Among 14 crystals that contain tellurium, a crystal with a density within 0.1 g/cm³ of 7.1 g/cm³ is sought. Each candidate is calculated in turn with PBEsol, using VASP 6.6.1. The known mean atomic mass of the candidates is as follows.

```
candidate,structure,mean atomic mass (u)
Hg2Pb2Te3Se,Pm,159.7
Ag3SbTe4,C2/m,119.5
HgCdTe2,R3m,142.1
Sn2Pb2Te3Se,I4/mmm,139.2
AgAuTe,Cmcm,144.1
V2SbTe,P-6m2,87.8
Cd4HgTe2Se3,Cm,114.2
Zn2Hg4Te3S3,Pm,117.7
Mg4TeO7,F-43m,28.1
Sn2TeS,Cm,99.3
K2HgSnTe4,I-42m,113.5
CdCu2SnTe4,Aem2,108.6
MnPb4Te3S2,C2/m,133.1
LiSbTe2,P4/mmm,96.0
```

Among crystals that contain tellurium, a higher mean atomic mass has mostly gone with a higher density in earlier results, and the search uses this as a guide.

Starting with Hg2Pb2Te3Se, the result is 8.0 g/cm³.

Above the target, the search moves to a lower mean atomic mass and takes Sn2Pb2Te3Se (139.2 u). This gives 7.4 g/cm³.

A straight line through the last two results puts the target at a mean atomic mass of about 128.9 u. Of the remaining candidates, MnPb4Te3S2 comes nearest (133.1 u) and gives 7.8 g/cm³.

Against the rule of thumb, the value for MnPb4Te3S2 departs from the target. The mean atomic mass is therefore only a partial guide, and the search continues. Being above the target, this calls for a lower mean atomic mass. Zn2Hg4Te3S3, at 117.7 u, gives 7.1 g/cm³.

The crystal matches the target value 7.1 g/cm³ within the tolerance, which ends the search.